At which biaxial strain in the (001) plane does the in-plane stress of Mg3TeC (Pm-3m) come to 3.4 GPa, within 0.4 GPa? Calculations with SevenNet-l3i5 in SevenNet are used to answer this. Calculations are available only at the following settings: -2.4, -1.2, +1.2 and +2.4 %.

The first run, at -1.2 %, gives -2.0 GPa.

It is known that more stretching needs more tensile stress. As the value was too low, the search moved to +2.4 %, and the result was 3.6 GPa. This is within the tolerance, and the search was stopped after two runs.